Adjusting biaxial strain in the (100) plane to reach a target volume per atom for RuWMoO8 (Cm)

The question is which biaxial strain in the (100) plane brings the volume per atom of RuWMoO8 (Cm) to 13.857 Å³, within 0.020 Å³. It is answered by MACE-MPA-0 calculations carried out with MACE. Runs are available at -1.5, -0.75, 0, +0.75 and +1.5 % and at no intermediate or further settings.

The first run, at +1.5 %, gives 14.228 Å³.

The result so far is too high. Since stretching a crystal usually gives it more volume, the next run used 0 %, which gave 13.973 Å³.

Drawing a straight line through the last two points puts the target near −0.68 %. The run at −0.75 %, the nearest available setting, gives 13.853 Å³.

This meets the target: at −0.75 %, the value is 13.853 Å³.